Calculations with PBE in GPAW were used to find at which biaxial strain in its plane the band gap of SnBiSbTe4 (single layer) came to 0.61 eV, within 0.02 eV. Calculations could be carried out only at -3, -1.5, 0, +1.5 and +3 %.

The run at 0 % came first and gave 0.71 eV.

The value lay above the target. Since a single run gave no direction, a second was made at +1.5 %, giving 0.60 eV. With this value inside the tolerance, the search was complete after two runs.